Finding the biaxial strain in the (0001) plane that gives ZnCdSe2 (R3m) a target mean nearest-neighbour distance

We want the mean nearest-neighbour distance of ZnCdSe2 (R3m) to come to 2.5717 Å, give or take 0.0020 Å, and we look for the biaxial strain in the (0001) plane that does this. Each run is a SevenNet-l3i5 calculation in SevenNet. The available settings are 0, +1.5, +3 and +4.5 %, and no others can be used for a run.

At 0 %, the starting point, the result is 2.5407 Å. So far the result is too low. We know that stretching a crystal usually moves its atoms apart, and this tells us which side to move to. The next setting is +3 %, and it gives 2.5618 Å. Drawing a straight line through the last two points, we expect the target at about +4.4 %. At +4.5 %, the nearest setting we can use, the result is 2.5713 Å. This matches the target of 2.5717 Å within the tolerance, so the search stops after three runs.